**Target band gap of ZnSnO2 (P4mm): scan over pressure**

We searched for the pressure that brought the band gap of ZnSnO2 (P4mm) to 0.77 eV, within 0.06 eV, using LDA calculations in VASP. Runs were limited to 0, 1, 2 and 4 GPa, and the answer was sought among these settings only.

A first run was made at 0 GPa. It gave 1.36 eV. The first result, obtained at the end of the available range, was too high. Only one direction was left to search, and 1 GPa was tried next. It gave 1.12 eV.

From the last two runs, a linear estimate placed the target near 2.5 GPa. We used the closest available setting, 2 GPa, and obtained 0.93 eV. Since the last step had not gone far enough, the next run was at 4 GPa. The result was 0.62 eV. Both 2 GPa and 4 GPa were run, and their results bracketed 0.77 eV without either falling inside the tolerance. The nearer one was 4 GPa, which gave 0.62 eV. Joining the two results by a straight line suggested that the target would be met at about 3.0 GPa.